The aim is to find the thickness of a film with (001) faces at which the work function of AlAs (rock salt) reaches 4.681 eV, to within 0.002 eV. Calculations with PBE in Quantum ESPRESSO are used for this. Runs can be performed only at 8, 10.6, 13.3 and 15.9 Å.

A first run at 13.3 Å yields 4.685 eV. As the value is too high and the direction is not yet known, the next run is at 10.6 Å. It yields 4.743 eV. Reversing direction, the next run at 15.9 Å returns 4.680 eV. That meets the target of 4.681 eV within the tolerance, and the search stops after three runs.